Thickness of a film with (110) faces as a route to a target density of states near the Fermi level in Ti (fcc)

At which thickness of a film with (110) faces does the density of states near the Fermi level of Ti (fcc) reach 1.570 states/eV per atom, within 0.006 states/eV per atom? Calculations with PBE in CP2K 2026.2 answer this. The crystal structures were relaxed beforehand with PBEsol. Runs can only be done at 4.3, 8.6, 12.9 and 17.2 Å.

At 4.3 Å, the first value is 1.377 states/eV per atom.

An end setting was tried first, and the value it gave lies below the target. The remaining candidates are therefore all on one side. 12.9 Å is next and yields 1.567 states/eV per atom.

That lies within the tolerance around the target of 1.570 states/eV per atom. The search stops here.